**Finding the share of Si replaced by Hf that gives Si3SnO8 (Immm) a target density**

Using r2SCAN in the unnamed code, we looked for the share of Si replaced by Hf at which the density of Si3SnO8 (Immm) equals 5.10 g/cm³ to within 0.20 g/cm³. Runs are only possible at the following settings: 0, 33.3, 66.7 and 100 %.

The search begins at 33.3 %, where the value is 6.61 g/cm³.

The value is too high, and one run cannot show which direction helps, so we add a run at 100 %, giving 8.68 g/cm³.

The value changed in the wrong direction, so we go to the other side, to 0 %, and get 5.17 g/cm³.

This lies within the tolerance of the target, so the search ends here, after three runs.